This problem asks for the biaxial strain in the (001) plane that brings the band gap of CdSn3O4 (C2/m) to 0.785 eV, within 0.002 eV. Each run is a rev-vdW-DF2 calculation in Quantum ESPRESSO 7.5. Runs are possible at 0, +1.2, +2.4 and +3.6 %, and at no intermediate or other setting.

The search begins at 0 %, where the result is 0.573 eV. The first run, at the extreme setting, gave a value that was too low, which leaves only one direction open. The run at +1.2 % comes next and yields 0.707 eV.

Drawing a straight line through the last two points puts the target near +1.9 %. The next run is therefore made at +2.4 %, the nearest available setting, and gives 0.784 eV. This result is acceptable within the tolerance, which ends the search.